To find the biaxial strain in the (001) plane at which TaNb3S8 (P2/m) attains a mean nearest-neighbour distance of 2.4159 Å, within 0.0007 Å, we performed a series of PBEsol calculations with VASP. Since runs are possible only at -1.5, -0.75, 0, +0.75 and +1.5 %, the answer is restricted to these values.

The first calculation, at -1.5 %, gives 2.4125 Å. It is known that stretching a crystal usually moves its atoms apart. As the current result was too low, this pointed to 0 % as the next setting, and the run there gave 2.4198 Å. From a linear estimate through the previous two runs, the target should lie at about -0.80 %. The closest setting that can be used is -0.75 %, and it gives 2.4161 Å. This value lies within the tolerance, so the search was complete after three runs.